Finding a crystal with a target lattice parameter a among crystals of space group Fm-3m that contain chlorine

Suppose we need a crystal with a lattice parameter a of 10.244 Å, within 0.030 Å, and we have 10 crystals of space group Fm-3m that contain chlorine to choose from. The lattice parameter a is calculated with MACE-MPA-0 in MACE 0.3.16, one candidate at a time.

We already know the mean atomic mass for all candidates, and it is listed below.

| candidate | mean atomic mass (u) |
|---|---|
| Rb2TiCl6 | 47.94 |
| Rb2InCuCl6 | 56.20 |
| NaSr2ClO6 | 32.97 |
| K3PCl6 | 36.10 |
| Cs2AgSbCl6 | 70.81 |
| Rb2ZrCl6 | 52.76 |
| Rb2HfCl6 | 62.46 |
| Li6MgCl8 | 23.30 |
| Li6CuCl8 | 25.92 |
| Cs2YAgCl6 | 67.53 |

A helpful pattern comes from earlier results for crystals of space group Fm-3m that contain chlorine: when the mean atomic mass is higher, the lattice parameter a is mostly larger too. We use this to decide where to look.

Our first choice is Rb2HfCl6. Its lattice parameter a turns out to be 10.459 Å.

This is too high, so we next try a crystal with a lower mean atomic mass: Rb2InCuCl6, whose mean atomic mass is 56.20 u. It gives 10.258 Å.

So this is the crystal we were looking for, with a result close enough to 10.244 Å. The search took two runs.